## Selecting from crystals of space group I4/mmm by Fermi velocity

Among 11 crystals of space group I4/mmm, we want one with a Fermi velocity of 4.47 ×10⁵ m/s, give or take 0.30 ×10⁵ m/s. The calculations use PBE in VASP and treat one candidate per run.

For each candidate, the volume per atom is already available from earlier calculations. The values are as follows.

| candidate | volume per atom (Å³) |
|---|---|
| AuSn2 | 24.291 |
| CuSn2 | 22.131 |
| VPt3 | 14.948 |
| CaN2 | 13.048 |
| TiAl3 | 15.926 |
| ZrAl3 | 17.470 |
| Ni2W | 12.519 |
| W2Ge | 15.636 |
| PtBi2 | 25.720 |
| TiCo3 | 11.805 |
| AgSn2 | 24.297 |

For crystals of space group I4/mmm, earlier results suggest that the Fermi velocity is mostly higher when the volume per atom is larger. The choice of candidates follows this trend.

We start with ZrAl3, which gives 5.94 ×10⁵ m/s. That is too high, so the next candidate has a smaller volume per atom: VPt3, with 14.948 Å³. It gives 3.02 ×10⁵ m/s. Fitting a straight line to the last two results places the target at a volume per atom of about 16.200 Å³. TiAl3, at 15.926 Å³, is the closest of those left, and its result is 4.54 ×10⁵ m/s. Since this matches 4.47 ×10⁵ m/s within the tolerance, the search ends with this crystal.